PBE calculations in PySCF are used to find at which thickness of a film with (001) faces the minimum direct gap of BaO2 (I4/mmm) equals 2.26 eV, within 0.02 eV. Structures used here come from an earlier relaxation with r2SCAN. The accessible settings are limited to 3.4, 6.9, 10.3 and 13.7 Å, and no intermediate values can be run.

The search starts at 6.9 Å, which gives 2.43 eV. Too high so far. With only one run the direction is unknown, so 3.4 Å is tried next and gives 2.81 eV. Since the last step went the wrong way, the next run is made at 13.7 Å instead, giving 2.25 eV. This meets the target: at 13.7 Å the result is 2.25 eV, after three runs in total.